Looking through crystals that contain tellurium for the target Young's modulus

Which of 11 crystals that contain tellurium reaches a Young's modulus of 44.2 GPa, within 1.0 GPa? We compute candidates one by one using LDA in SIESTA.

The table lists the volume per atom of every candidate, taken from earlier calculations.

```
candidate         volume per atom (Å³)
BiSbTe3 (R3m)                    31.90
Zn3TeS2 (P3m1)                   21.14
CdHg3Te4 (P-43m)                 34.12
CaSn3Te4 (Pm-3m)                 30.90
Mg5TeSe4 (I-4m2)                 27.03
In4TeSe2S (R3m)                  28.84
InCdAsTe (R3m)                   30.03
Pb2TeSe (R-3m)                   30.52
CaSnTe2 (P4/mmm)                 30.89
PtTeSe (P3m1)                    21.72
MgPbTeSe (R3m)                   26.64
```

Among crystals that contain tellurium, a larger volume per atom mostly goes with a lower Young's modulus, according to earlier results. The search uses this to pick candidates.

We begin the search at Zn3TeS2, which yields 76.6 GPa. That is too high, so we move to a crystal with a larger volume per atom: In4TeSe2S, at 28.84 Å³. It gives 41.9 GPa. From the last two results, a straight line places the target at a volume per atom of about 28.33 Å³. Mg5TeSe4, with 27.03 Å³, lies closest and yields 43.7 GPa. Target reached: Mg5TeSe4 gives 43.7 GPa, after three runs.